In this exercise, the shear modulus of 16 crystals of space group P4/mmm is calculated candidate by candidate with PBEsol in VASP, until one is found at 57.4 GPa within 5.0 GPa.

The table below lists the mean nearest-neighbour distance of the candidates, as obtained in earlier calculations.

```
candidate,mean nearest-neighbour distance (Å)
Sr2ZrHfO6,2.222
InNiAu2,2.829
LaScAs2,2.896
HfCrC2,2.152
TaPt,2.790
GaAlAs2,2.637
TaNbCo6,2.534
Ba3ZrHf2O9,2.247
CoNi,2.425
Hg2Pt,2.784
CaMg2AsN,2.340
Ti3AlCu2,2.685
Na2AgN,2.207
Tl3I2Br,3.500
In2Ir,2.785
Li2MgAg,2.858
```

Among crystals of space group P4/mmm, a larger mean nearest-neighbour distance has mostly gone together with a lower shear modulus in earlier results. We use this tendency to choose among the candidates.

The search starts at TaNbCo6, whose calculated shear modulus is 146.5 GPa. This is too high, so a crystal with a larger mean nearest-neighbour distance is taken next: LaScAs2, with a mean nearest-neighbour distance of 2.896 Å. It gives 45.3 GPa. A straight line through the last two results puts the target at a mean nearest-neighbour distance of about 2.853 Å. Of the remaining candidates, Li2MgAg comes nearest (2.858 Å), and it gives 15.4 GPa. The result for Li2MgAg does not follow the expected tendency, moving away from the target. We conclude that the mean nearest-neighbour distance is not all that counts and carry on. As the result is too low, we proceed to Ti3AlCu2, whose mean nearest-neighbour distance of 2.685 Å is smaller. The calculation gives 54.8 GPa. This crystal is therefore the one sought, and the search ends here.